## Finding the pressure at which Si2GeSn3N8 (Cm) reaches a target maximum zone-centre phonon frequency without LO shift

The question is which pressure gives Si2GeSn3N8 (Cm) a maximum zone-centre phonon frequency without LO shift of 889.87 cm⁻¹, with a tolerance of 3.00 cm⁻¹. PBEsol calculations in the unnamed code settle it. Only the settings 0, 2.5, 5 and 10 GPa are available for calculation, and no values in between can be run.

A first run at 0 GPa yields 862.04 cm⁻¹.

Since the first run already used an end setting and fell short, the remaining candidates all lie on one side of it. Of these, 5 GPa was tried next and gave 889.20 cm⁻¹.

This is within the tolerance. The search is complete after two runs.